Which of 12 crystals that contain hafnium has an effective electron mass of 0.600 mₑ, within 0.020 mₑ? To find out, we calculate the effective electron mass with LDA in SIESTA, one candidate at a time. Before these calculations, the structures had been relaxed with another method, PBEsol. The table below lists the band gap for each candidate, taken from earlier calculations.

```
candidate            band gap (eV)
HfSnO4 (Pmmm)                 1.71
SrHf2SnO6 (P4/mmm)            2.65
Ba2Sc4ZrHfO12 (Pm)            3.28
Hf2SiGeO8 (P-4m2)             2.57
Ba3HfTi2O9 (P4/mmm)           1.72
ZrHf3O8 (C2/c)                4.22
BaSrHf2O6 (Pmc2_1)            3.48
Rb2CaHfSe4 (C2/m)             0.84
HfSi3Ge2N8 (Cm)               1.35
HfGeO3 (P4mm)                 1.41
HfGe2SnO8 (Cmm2)              1.55
SrHfAl2O6 (P4/mmm)            2.06
```

Earlier results for crystals that contain hafnium show that those with a larger band gap mostly have a larger effective electron mass. We used this to guide our choice of candidates.

We start with HfSnO4. Its effective electron mass is 0.297 mₑ. We need to bring the value up, so the next crystal should have a larger band gap. We pick SrHf2SnO6 (2.65 eV) and get 0.628 mₑ. Drawing a straight line through the last two results, we expect the target near a band gap of 2.57 eV. The closest remaining candidate is Hf2SiGeO8 (2.57 eV), which yields 0.612 mₑ. With this result the crystal meets the requirement, and the search stops.